### Finding the share of In replaced by Ga at which In4SbP3 (P-43m) has a desired maximum zone-centre vibration frequency

To establish the share of In replaced by Ga at which the maximum zone-centre vibration frequency of In4SbP3 (P-43m) equaled 327.93 cm⁻¹ to within 2.00 cm⁻¹, a series of LDA calculations was run in VASP. Only the settings 0, 25, 50, 75 and 100 % were available for the calculations.

We started at 75 % and obtained 336.69 cm⁻¹. The result exceeded the target. Since one run could not indicate the direction, a further run followed at 100 %, which gave 343.52 cm⁻¹. A straight line through the last two runs reached the target at about 43 %. The nearest available setting, 50 %, gave 326.80 cm⁻¹. The target of 327.93 cm⁻¹ was thus met within the tolerance, and no further runs were made.